Crystals of space group P-6m2 screened for a given Fermi velocity

The aim was to find which of 15 crystals of space group P-6m2 had a Fermi velocity of 2.546 ×10⁵ m/s, within 0.200 ×10⁵ m/s. The Fermi velocity was calculated for one candidate at a time with PBE in SIESTA.

Each candidate's volume per atom, known from previous calculations, is shown in the table below.

| candidate | volume per atom (Å³) |
|---|---|
| ZnSnO2 | 16.0 |
| HfTaC2 | 11.9 |
| TaRuN2 | 10.8 |
| VMoN2 | 9.5 |
| MgSiN2 | 13.5 |
| IrRu3 | 14.0 |
| AlTl3 | 28.8 |
| ZrWC2 | 11.5 |
| AgAu2Sn | 22.4 |
| LaCuAg | 23.1 |
| BaHgBi | 36.4 |
| Ni2SbAs | 16.3 |
| SrCdSi | 27.4 |
| GaIr2Sb | 18.6 |
| AlPb3 | 29.5 |

The candidates were ordered using earlier results for crystals of space group P-6m2: in those, a larger volume per atom mostly meant a higher Fermi velocity.

1. The first candidate was AgAu2Sn, with a Fermi velocity of 8.164 ×10⁵ m/s.
2. The value was above the target. A smaller volume per atom was needed, and TaRuN2, at 10.8 Å³, gave 2.530 ×10⁵ m/s.

That result was within the tolerance, and the search among the crystals ended with this one.